**Finding a target electron affinity among films with (001) faces**

Using optB88-vdW in SIESTA 5.4.2, we calculate the electron affinity of 9 films with (001) faces one at a time until one reaches 6.395 eV, within 0.100 eV. PBE supplies the relaxed structures on which these calculations rest. Earlier calculations give the band gap of each candidate:

| candidate | crystal structure | film | band gap (eV) |
|---|---|---|---|
| KNa2I3(001) | – | 11 Å, Na at the surface | 3.46 |
| Rb2KI3(001) | – | 11 Å, Rb at the surface | 4.14 |
| HfTiO4(001) | C2/m | 6.5 Å | 3.80 |
| KI(001) | – | 11 Å, K at the surface | 4.11 |
| ScN(001) | rock salt | 4.5 Å | 0.55 |
| Cs2KI3(001) | – | 11 Å, Cs at the surface | 4.26 |
| ZrGeO4(001) | I4_1/a | 5.3 Å | 3.37 |
| BaWO4(001) | I4_1/a | 9.7 Å | 4.43 |
| ZnSnO3(001) | C2/m | 12.0 Å | 1.47 |

The choice follows a trend seen in earlier results for films with (001) faces. Those with a larger band gap mostly have a smaller electron affinity.

We begin the search with ZrGeO4(001) and obtain 4.057 eV. We need a higher value, so we choose ZnSnO3(001), with a smaller band gap of 1.47 eV. Its result is 6.330 eV. That value matches the target, 6.395 eV, and the search ends after two runs.